Finding a target maximum zone-centre phonon frequency without LO shift among crystals of space group P3m1

Starting from 11 crystals of space group P3m1, candidates were calculated one by one with rVV10 in the unnamed plane-wave code to find one with a maximum zone-centre phonon frequency without LO shift of 959.8 cm⁻¹, within 20.0 cm⁻¹.

The table below lists the volume per atom of the candidates, taken from earlier calculations.

| candidate | volume per atom (Å³) |
|---|---|
| ScGeSb3S7 | 23.7 |
| VW3Se2S6 | 19.1 |
| W4Te5S3 | 23.2 |
| ZrSeS | 24.5 |
| Pt2TeSe2S | 22.2 |
| W2TeSe3 | 22.6 |
| HfSeS | 24.2 |
| TiSeS | 21.1 |
| MgZrGe2O5 | 15.4 |
| ZnSiGe2O5 | 13.3 |
| AlBSeC | 12.8 |

In earlier results for crystals of space group P3m1, those with a larger volume per atom mostly had a lower maximum zone-centre phonon frequency without LO shift, and this trend guided the search.

The search started from ZrSeS, which gave 295.6 cm⁻¹.

To raise the value, a smaller volume per atom was needed. ZnSiGe2O5, with a volume per atom of 13.3 Å³, came next and gave 685.2 cm⁻¹.

Since the value was too low, AlBSeC was calculated next, as its volume per atom of 12.8 Å³ was smaller. The result was 956.0 cm⁻¹.

The search ended here, since this crystal was the one being looked for.